Using SevenNet with SevenNet-l3i5, we search for the pressure at which CuSbSeO (R3m) has a lattice parameter a of 3.893 Å, to within 0.005 Å. Runs can be done at 0, 2, 4 and 8 GPa, but not at any setting in between or beyond.

We start at 4 GPa and get 3.934 Å. So far the value is too high. Since pressure usually shortens the lattice parameters, the next setting to try is 8 GPa, which gives 3.891 Å. That is close enough to the target of 3.893 Å, so the search ends after two runs.